**Crystals of space group P4_2/nmc and the search for a wanted density**

This section searches 10 crystals of space group P4_2/nmc for a density of 5.769 g/cm³, with a tolerance of 0.200 g/cm³. We compute the density of one candidate after another with PBE in Quantum ESPRESSO. Before any calculation, we have the mean atomic mass of every candidate, as follows.

```
candidate  mean atomic mass (u)
HfS2                         81
SnO2                         50
Li6CoO4                      15
Li6CdO4                      20
HfSe2                       112
Li6ZnO4                      16
ZrS2                         52
TiO2                         27
HfO2                         70
Li6HgO4                      28
```

Within crystals of space group P4_2/nmc, a crystal with a higher mean atomic mass mostly also has a higher density, according to earlier results. The choice of the next candidate rests on this. The search starts with Li6ZnO4. Its density is 2.813 g/cm³. This result is too low, so we turn to a crystal with a higher mean atomic mass: ZrS2, whose mean atomic mass is 52 u. It gives 4.133 g/cm³. We are below the target and move to HfO2, whose mean atomic mass of 70 u is higher. This gives 10.278 g/cm³. This search does not reach its target of 5.769 g/cm³. After three runs, the results and the guiding rule confine the mean atomic mass of the wanted crystal to values between 52 u and 70 u, a range that no untried candidate occupies. The value nearest to it is 4.133 g/cm³, obtained for ZrS2.